Among 15 crystals of space group I4mm, we searched for one with a longitudinal speed of sound of 2.525 km/s, within 0.300 km/s, calculating one candidate at a time with VASP 6.6.1 at the PBEsol level. The table below gives the known mean atomic mass for all candidates.

| candidate | mean atomic mass (u) |
|---|---|
| Zr2NbCN2 | 52.56 |
| VWGe | 102.47 |
| SrGa3Pt | 98.37 |
| Ti2NbCN2 | 38.11 |
| AlWMo | 102.26 |
| HfTi2N2O | 53.04 |
| CsRb3I2Br2 | 100.37 |
| Cs3RbI2Br2 | 112.23 |
| ScAlGaN3 | 30.61 |
| Na4Ag4Te2SeS | 74.14 |
| Sr4H4Br3Cl | 52.47 |
| Hf2NbCN2 | 81.65 |
| HfTaWC3 | 96.55 |
| Al2NiAgRu | 64.32 |
| Hf2NbC2N | 81.32 |

Since earlier results for crystals of space group I4mm show that a higher mean atomic mass mostly goes with a lower longitudinal speed of sound, the candidates are chosen with this in mind. The first candidate is HfTaWC3, with a calculated longitudinal speed of sound of 6.447 km/s. As the result is too high, Cs3RbI2Br2 was taken next because of its higher mean atomic mass, 112.23 u, and it gives 2.346 km/s. With this result, the search has found the crystal it was looking for, after two runs.